A search among crystals that contain calcium for a specified cohesive energy

Which of 12 crystals that contain calcium has a cohesive energy of 4.495 eV/atom, within 0.070 eV/atom? The cohesive energy is calculated for one candidate at a time with PBEsol in VASP. Prior to these calculations, all structures were relaxed using r2SCAN.

The mean atomic mass of each candidate is already known and is listed below.

```
candidate,mean atomic mass (u)
CaF2 (P6_3/mmc),26
Ca2SiGeO6 (Fm-3m),28
Ca2MgO3 (P-3m1),25
CaC2 (C2/m),21
CaC2 (P4_2/mnm),21
CaBiAsO6 (P312),47
Ca2SiGeN4 (I-4),30
Cs2Ca2SbAs (P4mm),90
CaF2 (Pnnm),26
CaSe (P6_3/mmc),60
BaCaO4 (Cmmm),40
Ca2CdO3 (P-3m1),40
```

In earlier results for crystals that contain calcium, the mean atomic mass and the cohesive energy mostly move in opposite directions, so that a higher mean atomic mass tends to accompany a lower cohesive energy. This informs the choice of candidate. For the first candidate, Cs2Ca2SbAs, the cohesive energy comes out as 2.906 eV/atom. The last value being too low, CaSe follows, with a lower mean atomic mass of 60 u. It returns 4.457 eV/atom. This candidate satisfies the target within the tolerance, which completes the search after two runs.